## The strain along [11-20] under uniaxial stress at which LaMgTl (P-62m) reaches a desired volume per atom

We look for the strain along [11-20] under uniaxial stress that brings the volume per atom of LaMgTl (P-62m) to 27.49 Å³, within 0.01 Å³, using PET-OMAD-S calculations in UPET. Each candidate setting must come from this list: -1.6, -0.8, 0, +0.8 and +1.6 %.

The first run, at 0 %, gives 27.33 Å³.

So far the result is too low, and physics points the way: stretching a crystal usually gives it more volume. The search therefore tries +1.6 % and obtains 27.53 Å³.

The target sits somewhere between 0 % and +1.6 %. A run at +0.8 % returns 27.46 Å³.

The target of 27.49 Å³ lies between the results for +0.8 % and +1.6 %, two neighbouring settings, yet neither result falls within the tolerance. The closer one is +0.8 %, with 27.46 Å³. A straight line between the two results reaches the target at about +1.14 %.

The table below lists every run described above, in the order we carried them out.

| strain (%) | volume per atom (Å³) |
|---|---|
| 0 | 27.33 |
| 1.6 | 27.53 |
| 0.8 | 27.46 |